Which of the films that contain strontium has the wanted ionisation energy

The task is to find, among 10 films that contain strontium, one with an ionisation energy of 6.5 eV ± 0.2 eV. Candidates are calculated one by one with PBEsol in Quantum ESPRESSO. The structures were relaxed with PBE before these calculations.

For each candidate, the band gap is already known from earlier calculations. The values follow.

```
candidate        crystal structure                    film  band gap (eV)
SrCaTeS(11-20)                 R3m                  11.0 Å           1.59
BaSrF4(11-20)                 R-3m                   8.6 Å           5.55
BaSrH4(101)                 P4/mmm                  10.6 Å           1.28
Sr2SO(11-20)                  R-3m                   5.9 Å           1.48
SrF2(111)                 fluorite                   6.8 Å           6.25
SrPbCl4(11-20)                R-3m                  10.0 Å           4.02
SrSnSe2(11-20)                R-3m                   8.8 Å           1.53
BaSrO2(11-20)                 R-3m                   9.6 Å           1.51
Sr4N2ClF(11-20)                  –  8 Å, Cl at the surface           0.77
Sr4HN2F(11-20)                   –   8 Å, H at the surface           0.98
```

In films that contain strontium, band gap and ionisation energy mostly rise together, according to earlier results. So a larger band gap points to a higher ionisation energy. This guides the choice.

1. The first calculation, for Sr4HN2F(11-20), gives 2.4 eV.
2. The result is below the target, so a crystal with a larger band gap comes next. This is BaSrF4(11-20), with 5.55 eV. Its result is 6.5 eV.

This is the crystal sought. The search took two runs.